Finding the share of S replaced by Se that gives P2S3 (P2_1/c) a chosen lattice parameter b

The question here is at which share of S replaced by Se the lattice parameter b of P2S3 (P2_1/c) reaches 10.33 Å, within 0.02 Å. We answer it with HSE06+D3 calculations in VASP. The list of possible settings is short: 0, 16.7, 50, 91.7 and 100 %. Nothing outside that list can be run.

First we try 91.7 %. The result is 10.26 Å.

Too low so far, and one run doesn't tell us the direction. We try 50 % next and get 10.22 Å.

Since the last step went the wrong way, we try 100 % on the opposite side and get 10.33 Å.

Close enough, so no further runs are needed.